## Tuning the lattice parameter c of SiGe (P3m1) by pressure

This search aimed to find the pressure that brings the lattice parameter c of SiGe (P3m1) to 15.8455 Å, within 0.0200 Å. All runs used PBEsol in the unnamed plane-wave code. The possible settings were 0, 1.5, 3, 4.5 and 6 GPa, and runs were restricted to these.

The search began at 0 GPa. The result was 16.0322 Å. Because pressure usually shortens the lattice parameters and the last result was too high, the next setting followed directly: 1.5 GPa. Its run gave 15.9392 Å.

A straight line through the last two runs reached the target at about 3.0 GPa. The nearest available setting was 3 GPa, which gave 15.8528 Å. That result met the target of 15.8455 Å, and no further runs were made.